## Screening films with (110) faces for a target ionisation energy

Which of 11 films with (110) faces has an ionisation energy of 8.05 eV, to within 0.20 eV? I answer it with r2SCAN in the unnamed code, one candidate after another. Earlier calculations give the band gap for each candidate, listed below.

```
candidate         crystal structure                     film  band gap (eV)
SiO2(110)                    rutile                    8.9 Å          4.450
LiCl(110)                 rock salt                    8.9 Å          5.798
Be5Sn5As4P6(110)                  –  10 Å, As at the surface          0.566
LiGe2N3(110)                 Cmc2_1                    9.6 Å          2.878
InAgSe2(110)                  I-42d                   12.9 Å          1.175
GeO2(110)                    rutile                   15.7 Å          2.196
BAs(110)                zinc blende                   11.9 Å          0.421
Rb2Se(110)             antifluorite                   11.5 Å          2.012
BaSrBiCl(110)                P4/mmm                   13.2 Å          0.690
ThCl4(110)                 I4_1/amd                    9.0 Å          4.109
Sc4InN5(110)                 I4/mmm                    6.8 Å          1.373
```

I let earlier results for films with (110) faces guide the choice. In those, the ionisation energy is mostly higher where the band gap is larger. I start with Rb2Se(110), which gives 3.44 eV. Too low, so I move to a larger band gap. SiO2(110) has 4.450 eV and comes out at 8.07 eV. This lies within the tolerance, so the search ends with this crystal after two runs.